We have 12 crystals of four elements and want one with a minimum direct gap of 0.81 eV, give or take 0.10 eV. Each candidate gets its own LAK calculation in VASP. Before these calculations, r2SCAN relaxes the crystal structures.

Below, each candidate appears with its known mean atomic mass.

| candidate | structure | mean atomic mass (u) |
|---|---|---|
| Zn4AlInO7 | P6_3/mmc | 39.64 |
| ZrAl2PbO6 | I-42m | 44.84 |
| Zn6CdTe4Se3 | R3m | 89.43 |
| Sc2TaNbO8 | P2 | 40.98 |
| Ge2BiSbTe5 | Cm | 123.78 |
| TaInPb2O6 | I4/m | 80.62 |
| KLiNb2O6 | R3m | 32.78 |
| Zn2Cd3HgS6 | Cm | 71.75 |
| La2MgTiO6 | P4/mmm | 44.60 |
| Sr2TaInO6 | I4/m | 56.70 |
| CaGaGeH | P3m1 | 45.86 |
| ZnAlGaO4 | Imma | 32.30 |

Among crystals of four elements, a higher mean atomic mass mostly goes with a smaller minimum direct gap, according to earlier results. The search uses this to pick its next candidate.

Zn4AlInO7 goes first, with a minimum direct gap of 1.99 eV.

To bring the value down, we try Sr2TaInO6, with a mean atomic mass of 56.70 u, which is higher. It returns 5.11 eV.

The result for Sr2TaInO6 moves away from the target, against the rule of thumb, so the mean atomic mass is not all that counts. The search continues. To bring the value down, we try Ge2BiSbTe5, with a mean atomic mass of 123.78 u, which is higher. It returns 0.24 eV.

The result falls short. The next candidate, Zn6CdTe4Se3, has a lower mean atomic mass of 89.43 u and yields 0.84 eV.

This is the crystal the search is after, found after four runs.